The aim is to find the biaxial strain in the (0001) plane at which TiO (P-62m) has a mean nearest-neighbour distance of 1.984 Å, to within 0.001 Å. Calculations were carried out with PBEsol in the unnamed code. Calculations are available only at -1.5, -0.75, 0, +0.75 and +1.5 %.

The search begins at +1.5 %, where the result is 2.014 Å. The result up to this point is too high. Given that stretching a crystal usually moves its atoms apart, the setting 0 % is taken next, and it gives 1.998 Å. From a linear estimate based on the last two runs, about −1.31 % is expected to give the target. The calculation is therefore run at −1.5 % and returns 1.984 Å. The tolerance is satisfied with this run, which concludes the search after three runs.